**Adjusting biaxial strain in the (0001) plane to reach a chosen volume per atom in GaSb (wurtzite)**

Goal for GaSb (wurtzite): find the biaxial strain in the (0001) plane that gives a volume per atom of 28.94 Å³, to within 0.04 Å³. Runs are done in GPAW 26.7.0 at the PBEsol level. We can set up runs at -1, -0.5, 0, +0.5 and +1 % and at no other setting.

At 0 % the result is 28.50 Å³. Current value too low. As stretching a crystal usually gives it more volume, +1 % is the setting to try now. It gives 28.95 Å³. This meets the target of 28.94 Å³. Search ends. An interpolated estimate for exactly 28.94 Å³ is about +0.978 %.